We next determine the biaxial strain in the (010) plane that gives CoPt3Ge4 (Pm) an in-plane stress of -2.652 GPa, within 0.300 GPa, through a series of MACE-MPA-0 calculations in MACE. Runs are available at -1.6, -0.8, +0.8 and +1.6 % and at no other settings.

At +1.6 %, the starting point, the result is 2.576 GPa. The value so far is too high. Since more stretching needs more tensile stress, the next run moved to -0.8 %, which gave -1.399 GPa. A straight line through the last two runs reaches the target at about -1.56 %. The nearest available setting is -1.6 %, which gives -2.815 GPa. This is close enough to -2.652 GPa to satisfy the tolerance, and the search stops at this point.